The task is to find, among 9 crystals of space group P3m1 that contain carbon, one whose formation energy is 0.493 eV/atom within 0.040 eV/atom. The formation energy comes from PBE calculations in GPAW, run for one candidate at a time.

The table lists the volume per atom for each candidate, as obtained in earlier calculations.

```
candidate   volume per atom (Å³)
TiWC                      12.628
NbWC                      13.298
ZrHf2C2N                  12.479
Mo2Ge2SnC                 16.274
Nb3VSiC3                  12.045
VWC                       11.808
VGaSnC                    17.592
ZrSi5Ge3C3                16.709
TaWC                      13.262
```

Among crystals of space group P3m1 that contain carbon, a larger volume per atom has mostly gone with a higher formation energy in earlier results, so the next candidate is chosen accordingly.

The first candidate is Nb3VSiC3, with a formation energy of -0.575 eV/atom.

The result is below the target, so I moved to a crystal with a larger volume per atom, namely ZrSi5Ge3C3 at 16.709 Å³. It gives 0.251 eV/atom.

Too low. The next candidate is VGaSnC, whose volume per atom is larger at 17.592 Å³, and it gives 0.488 eV/atom.

That result is within the tolerance of the target, so this is the crystal the search was after.